We search 10 crystals of space group R3m for a minimum direct gap of 4.5 eV, within 0.1 eV, running HSE03 in VASP for one candidate at a time. These calculations start from structures that had already been relaxed with PBEsol.

The table below gives the known mean atomic mass of every candidate.

| candidate | mean atomic mass (u) |
|---|---|
| Na2TeBr3Cl3 | 57.74 |
| CaTiO3 | 27.19 |
| ScAlTeC | 52.89 |
| MgTiO3 | 24.03 |
| NaHO | 13.33 |
| Zn3Cd2Te5 | 105.90 |
| Al2AsP | 39.96 |
| Zn2Ga2CdO6 | 43.51 |
| CdHgS2 | 94.28 |
| SrTiO3 | 36.70 |

Earlier results for crystals of space group R3m point to a trend. A higher mean atomic mass mostly comes with a smaller minimum direct gap, so we pick candidates accordingly.

For ScAlTeC, the first crystal calculated, the minimum direct gap is 1.4 eV.

The result is below the target, which points to a crystal with a lower mean atomic mass. For NaHO, with a mean atomic mass of 13.33 u, the value obtained is 5.0 eV.

From the last two results, a linear estimate places the target at a mean atomic mass of about 18.82 u. Among the candidates left, MgTiO3 with 24.03 u is nearest. It gives 4.5 eV.

This crystal meets the target, and the search ends after three runs.